# Which of the crystals that contain aluminium has the wanted volume per atom?

We have 13 crystals that contain aluminium and want one with a volume per atom of 12.641 Å³, within 0.600 Å³. The volume per atom is calculated for one candidate at a time, with PBEsol using VASP 6.6.1. The following table lists the candidates together with their mean atomic mass, which is already known.

| candidate | mean atomic mass (u) |
|---|---|
| TiTaAlC (P6_3mc) | 67 |
| AlIn4Sb4As (R-3m) | 105 |
| Al2CoCu (Pmc2_1) | 44 |
| Y2AlGaO6 (P-6m2) | 37 |
| ZrHfAl4O10 (Amm2) | 34 |
| ScAl7N8 (Cm) | 22 |
| AlGaIn2Se6 (P1) | 80 |
| Zr4AlGe (P-6m2) | 77 |
| Ti5Al10Mo (P4mm) | 38 |
| Al3InP4 (Pm-3m) | 40 |
| AlPd6Bi (P4/mmm) | 109 |
| Al2GaAs2P (P1) | 51 |
| TiAlAg (P6_3/mmc) | 61 |

Earlier results for crystals that contain aluminium show that those with a higher mean atomic mass mostly have a larger volume per atom, and this guides the choice of candidates.

The first candidate is TiTaAlC, with a volume per atom of 13.830 Å³.

This is too high, so a crystal with a lower mean atomic mass comes next: TiAlAg, with 61 u. It gives 16.143 Å³.

With TiAlAg, the value moved away from the target rather than towards it. The mean atomic mass alone does not decide the outcome, so the search goes on. Since the result exceeds the target, the next choice is Al2CoCu, whose mean atomic mass of 44 u is lower. It yields 12.326 Å³.

Since the result lies within the tolerance of the target, this is the crystal we were searching for.